The in-plane stress of TiN (rock salt) should come to -6.43 GPa, within 1.00 GPa. I searched for the biaxial strain in the (001) plane that does this, using PET-OMat-S in UPET 0.3.1. Keep in mind that the settings are limited to -1.5, -0.75, +0.75 and +1.5 %.

I started at -1.5 %. That gave -9.73 GPa.

The value is too low. From physics, more stretching needs more tensile stress. So the next run uses -0.75 %. The result is -4.59 GPa.

The search ends without a match. The target of -6.43 GPa lies between the results for -1.5 % and -0.75 %, which are neighbouring settings. Both miss the tolerance. -0.75 % comes closest, with -4.59 GPa. A line between the two points gives about -1.02 %.